Of 13 barium-doped crystals, the aim was to identify one with a change in volume per atom of 5.204 %, to within 0.200 %. The change in volume per atom was obtained with PBE in VASP 6.6.1, candidate by candidate. Earlier calculations had provided the distance to the site's neighbours for every candidate. These values are given in the following table.

| candidate | crystal structure | defect | mean distance to neighbours (Å) |
|---|---|---|---|
| RbKH2 | R-3m | Ba-doped, cell of 28 atoms | 2.7719 |
| LuY3O6 | R3 | Ba-doped, cell of 30 atoms | 2.6980 |
| LuSc2N3 | Immm | Ba-doped, cell of 30 atoms | 2.5436 |
| CsLiSO4 | P6_3 | Ba-doped, cell of 28 atoms | 3.0531 |
| SrCu2O2 | I4_1/amd | Ba-doped, cell of 30 atoms | 2.8127 |
| K | bcc | Ba-doped, cell of 32 atoms | 4.6144 |
| NaFeO2 | C2/m | Ba-doped, cell of 32 atoms | 2.5386 |
| NaH | I4/mmm | Ba-doped, +1% biaxial strain in the (001) plane, cell of 32 atoms | 2.6269 |
| SrCl2 | fluorite | Ba-doped, cell of 24 atoms | 3.1425 |
| KNbSO2 | P4mm | Ba-doped, cell of 30 atoms | 2.9562 |
| LaNbO4 | I4_1/a | Ba-doped, cell of 24 atoms | 2.6901 |
| LaIrSi3 | I4mm | Ba-doped, cell of 25 atoms | 3.3217 |
| LaAl2Ge2 | P-3m1 | Ba-doped, cell of 30 atoms | 3.2248 |

In selecting candidates, I relied on the trend found earlier for barium-doped crystals: those with a larger distance to the site's neighbours mostly showed a smaller change in volume per atom.

The calculation for Ba-doped SrCl2, the first candidate, gave 1.782 %. To bring the value up, the search moved to a smaller distance to the site's neighbours: Ba-doped LuSc2N3, with 2.5436 Å, gave 4.237 %. This was too low, so a crystal with a smaller distance to the site's neighbours was tried next: Ba-doped NaFeO2, with a distance to the site's neighbours of 2.5386 Å. It gave 5.081 %. With this result the crystal being looked for had been found, after three runs.